Which of these 14 crystals of the Cu3Au type has an elastic constant C44 of 18 GPa, within 2 GPa? We calculate the elastic constant C44 with SevenNet-0 in SevenNet, one candidate at a time. The table below lists the volume per atom of each candidate, taken from earlier calculations.

| candidate | volume per atom (Å³) |
|---|---|
| FePd3 | 14.818 |
| FePt3 | 14.622 |
| NiAu3 | 16.356 |
| MnNi3 | 11.268 |
| YPt3 | 17.605 |
| ZrZn3 | 16.839 |
| TiNi3 | 11.732 |
| ScPd3 | 16.175 |
| TiZn3 | 15.146 |
| InPt3 | 16.649 |
| Li3In | 18.611 |
| FeNi3 | 11.040 |
| Fe3Sn | 13.864 |
| MnZn3 | 13.809 |

We can use what is known about crystals of the Cu3Au type. In earlier results, those with a larger volume per atom mostly had a lower elastic constant C44, and we choose the next candidate accordingly.

The first candidate is ScPd3, and its elastic constant C44 comes out as 47 GPa.

Since we are above the target, we move to a larger volume per atom. The candidate is Li3In (18.611 Å³), and it gives 18 GPa.

That is within the tolerance, so this crystal is the one we wanted.